We sought the share of Hf replaced by Zr at which the volume per atom of HfS2 (CdI2 type) reaches 22.33 Å³, within 0.01 Å³, using r2SCAN+D3(BJ) calculations in GPAW 26.7.0. Within this study, runs can be made at 0, 25, 50, 75 and 100 % and at no other setting.

Starting from 100 %, we obtain 22.60 Å³.

50 % was tried next, because the first run, made at the end of the range of settings, gave a value that was too high and left candidates on one side only. It gave 22.46 Å³.

At 0 %, the setting closest to the linear estimate of 4 %, the result is 22.34 Å³.

Since this result is within the tolerance, no further runs were needed. In total, the search took three runs.